We search for the shear strain between [010] and [100] that brings the mean nearest-neighbour distance of CoCuAgSn (Pmmm) to 2.5941 Å ± 0.0030 Å. All runs use PBEsol in the unnamed code. The choice of setting is limited to 0, +1.5, +3 and +4.5 %.

A first calculation at +4.5 % yields 2.5755 Å. The first run was at an end of the available range, and the result came out too low. This leaves settings on one side only. The next choice is +3 %, which gives 2.5951 Å. The result meets the target of 2.5941 Å within the tolerance. The search ends after two runs. The exact target of 2.5941 Å lies at about +3.08 %, by interpolation between runs.